The surface energy was to come to 0.48 J/m², within 0.03 J/m², for one of 8 films that contain indium. The candidates were calculated singly with PBEsol in VASP.

Earlier calculations had already given the mean nearest-neighbour distance of every candidate. These values are listed below.

```
candidate        crystal structure    film  mean nearest-neighbour distance (Å)
InAgSe2(110)                 I-42d   8.6 Å                                2.554
GaInO3(0001)                   R-3   9.4 Å                                1.986
AlInTe3(0001)                  R-3   6.5 Å                                2.759
In2O3(100)                    C2/m  11.6 Å                                2.089
SrIn2(10-11)              P6_3/mmc   7.6 Å                                3.093
InS(001)                      Pnnm   7.9 Å                                2.531
ScAl2InN4(110)                Imma   6.5 Å                                2.078
Al4InAs2P3(100)               Imm2   6.0 Å                                2.397
```

Previous results for films that contain indium indicated that the surface energy mostly fell as the mean nearest-neighbour distance rose, those with a larger mean nearest-neighbour distance having a lower surface energy. The search followed this.

1. For Al4InAs2P3(100), the first candidate, the surface energy came out as 0.90 J/m².
2. This was too high, so a crystal with a larger mean nearest-neighbour distance came next: AlInTe3(0001), whose mean nearest-neighbour distance was 2.759 Å. It gave 0.17 J/m².
3. A linear estimate from the last two results pointed to a mean nearest-neighbour distance of about 2.605 Å. The nearest remaining candidate was InAgSe2(110) (2.554 Å), which gave 0.33 J/m².
4. Being too low, the result pointed to a smaller mean nearest-neighbour distance. InS(001) (2.531 Å) was calculated next and gave 0.37 J/m².

The search ended without a match. From the results so far and the rule that guided the search, the wanted crystal was expected to have a mean nearest-neighbour distance between 2.397 Å and 2.531 Å, but none of the untried candidates fell in that range. The closest result was that of InS(001), at 0.37 J/m².